At which uniaxial strain along z does the pressure of AlN (wurtzite) come to −4.02 GPa, within 0.20 GPa? We answer this with calculations using LDA in the unnamed plane-wave code. Only the settings +0.6, +1.2, +1.8, +2.4 and +3 % were available for the calculations.

Our first run is at +3 %, and it comes out at −5.59 GPa. The value so far is too low. Since stretching a crystal lowers the pressure in it, the next setting should lie on the side that corrects this, so we try +2.4 %, which gives −4.53 GPa. The direction was right, the step too small. At +1.2 %, further on, the result is −2.33 GPa. The runs at +1.2 % and +2.4 % lie on either side of the target, so we go to +1.8 % between them, which gives −3.44 GPa. Between the neighbouring settings +1.8 % and +2.4 %, the result passes from one side of −4.02 GPa to the other, yet neither value is within the tolerance. We therefore keep +2.4 %, which gives −4.53 GPa. A straight line through the two results suggests that the target would be met at about +2.12 %.

The table below lists all the runs described above, in the order in which they were made.

| strain (%) | pressure (GPa) |
|---|---|
| 3 | −5.59 |
| 2.4 | −4.53 |
| 1.2 | −2.33 |
| 1.8 | −3.44 |